The question addressed here is at which strain along [1-100] under uniaxial stress the volume per atom of FeNi2Pt (P-6m2) comes to 12.488 Å³, allowing a deviation of 0.010 Å³. Calculations with PBE, run in Quantum ESPRESSO, are used to answer it. Runs can be carried out at -2.4, -1.2, 0, +1.2 and +2.4 % and at no other settings.

Starting at +1.2 %, the value obtained is 12.676 Å³. The result up to here was too high. Given that stretching a crystal usually gives it more volume, the appropriate next setting was 0 %, and it gave 12.611 Å³. According to a linear estimate based on the last two runs, the target is reached at about -2.3 %. The nearest available setting is -2.4 %, where the result is 12.489 Å³. This is within the tolerance of the target, so the search ended here after three runs.